This experiment searches 8 crystals that contain indium for a band gap of 2.426 eV, allowing 0.050 eV either way. Each candidate is calculated separately with HSE06@PBE, using GPAW. Lattice and atomic positions were taken from an earlier relaxation carried out with PBEsol. For every candidate, the mean atomic mass is known in advance:

```
candidate,structure,mean atomic mass (u)
GaInAg2S4,I-4,66.07
Al3InP4,P-43m,39.96
AlGa3In4N8,P-4,50.47
InB5N6,Cm,21.08
Ga4In2As3P3,P1,68.85
In2AsP,P-4m2,83.88
Al2In2As3P,Fmm2,67.42
In2AsP,R3m,83.88
```

A guide for the search comes from earlier results for crystals that contain indium. Within this group, a higher mean atomic mass mostly goes with a smaller band gap. Starting with In2AsP (R3m), the calculated band gap is 0.729 eV. The value is too low. We move to a lower mean atomic mass and take Al3InP4 (39.96 u), which gives 2.414 eV. The deviation is within the tolerance. The crystal sought has therefore been found after two runs.